**Finding a match for a given mean nearest-neighbour distance in crystals that contain sulfur**

This memo tracks a search over 10 crystals that contain sulfur. Target mean nearest-neighbour distance: 2.164 Å, within 0.010 Å. Runs use PBE+D3(BJ) in VASP 6.6.1, one crystal at a time.

The search starts from the known mean atomic mass of each crystal, listed here.

```
candidate	mean atomic mass (u)
NbReS4 (P-6m2)	68
Mo4Te3Se3S2 (P3m1)	89
Si2SeS3 (Cm)	39
BeSnS2 (Cm)	48
Pt4TeSe4S3 (Cm)	110
Ti4Te3Se3S2 (P3m1)	73
TaPt3Te2S6 (P-6m2)	101
NbMoSe3S (P3m1)	76
TiReSe2S2 (Pm)	76
Hf5Se8S2 (P-3m1)	106
```

Guide for the choice: among crystals that contain sulfur, a higher mean atomic mass has mostly come with a larger mean nearest-neighbour distance in earlier results.

1. The first run is on TaPt3Te2S6. It gives 2.518 Å.
2. Too high. Next is a crystal with a lower mean atomic mass: BeSnS2, at 48 u. It gives 2.198 Å.
3. The last two results, on a straight line, point to a mean atomic mass of about 42 u. Si2SeS3 (39 u) is nearest and gives 2.166 Å.

This is the crystal that was looked for. The search ends after three runs.